Finding the strain along [010] under uniaxial stress that gives Bi4TeSeO4 (Cmmm) the wanted volume per atom

For Bi4TeSeO4 (Cmmm), we search for the strain along [010] under uniaxial stress that gives a volume per atom of 20.05 Å³ within 0.02 Å³, calculating each setting with MACE-MPA-0 in MACE. Keep in mind that calculations are available only at -1, 0, +1 and +2 %, so the answer has to be one of these settings.

We start at 0 % and obtain 19.85 Å³. So far the result is too low. Recall that stretching a crystal usually gives it more volume. Following that, we try +1 % next and obtain 19.95 Å³. A linear estimate from the last two points puts the target near +2.0 %. We take the closest setting, +2 %, and obtain 20.05 Å³. That is close enough to the target of 20.05 Å³, and the search ends after three runs.

All runs discussed so far are collected below in the order in which they were made.

```
strain (%)  volume per atom (Å³)
0                          19.85
1                          19.95
2                          20.05
```